Setting thickness of a film with (11-20) faces to obtain a target surface energy for GeTe (R3m)

For GeTe (R3m), the thickness of a film with (11-20) faces was sought at which the surface energy equalled 0.205 J/m² to within 0.004 J/m². The runs used PBE in GPAW 26.7.0. Only the settings 4.2, 8.4, 12.7 and 16.9 Å were available for the runs.

The search began at 12.7 Å, which gave 0.232 J/m². As the value exceeded the target and one run could not show the direction, a second run was made at 4.2 Å. It returned 0.169 J/m². The target lay between the results at 4.2 Å and 12.7 Å, so the next run was made at 8.4 Å, between the two. It gave 0.207 J/m². The result lay close enough to the target of 0.205 J/m², so the search stopped here.